## Adjusting biaxial strain in the (0001) plane to reach a target in-plane stress in SiGe (R-3m)

Target for this search: an in-plane stress of 2.570 GPa for SiGe (R-3m), within 0.300 GPa, set by choosing the biaxial strain in the (0001) plane. The runs are done with PBE in GPAW 26.7.0. We can run the calculations at -2, -1, +1 and +2 %, and at no other settings.

Starting at -1 %, the calculation gives -1.900 GPa. At present the value is too low. Physics tells us that more stretching needs more tensile stress, so +2 % comes next. Its result is 3.354 GPa.

Since -1 % and +2 % bracket the target, +1 % is tried next and gives 1.753 GPa. The search ends without a setting that meets the tolerance. Results for the neighbouring settings +1 % and +2 % bracket 2.570 GPa, yet both miss it. Closest is +2 %, with 3.354 GPa, and linear interpolation places the target near +1.5 %.